### The biaxial strain in the (001) plane at which La4N3F3 (P2/m) reaches a given band gap

Goal: the biaxial strain in the (001) plane where La4N3F3 (P2/m)'s band gap comes to 0.796 eV, within 0.010 eV. Calculations are done with PBE in CP2K 2026.2. Runs are possible only at -4.5, -3, -1.5 and 0 %.

Start at -3 %. The result is 0.741 eV. The value is below the target. The direction is not yet known. A second run at 0 % gives 0.839 eV. The last two runs give a straight line. It reaches the target at about -1.3 %. We run at -1.5 %, the nearest setting, and get 0.800 eV. This is within the tolerance of the target value. We stop here after three runs.